### Search over strain along [0001] under uniaxial stress for a chosen transverse strain of Sc4AlIn2N7 (R3m)

The task is to find the strain along [0001] under uniaxial stress at which the transverse strain of Sc4AlIn2N7 (R3m) reaches −0.13 %, within 0.03 %. Calculations with PBE in VASP answer this. Calculations are available only at -1.5, -0.75, +0.75 and +1.5 %.

Run 1 is at +1.5 % and gives −0.26 %.

A result that is too low calls for a change of setting. The change is chosen because a crystal that is stretched in one direction usually shrinks across it. +0.75 % is taken next. It yields −0.13 %.

The tolerance is met. The search took two runs in total.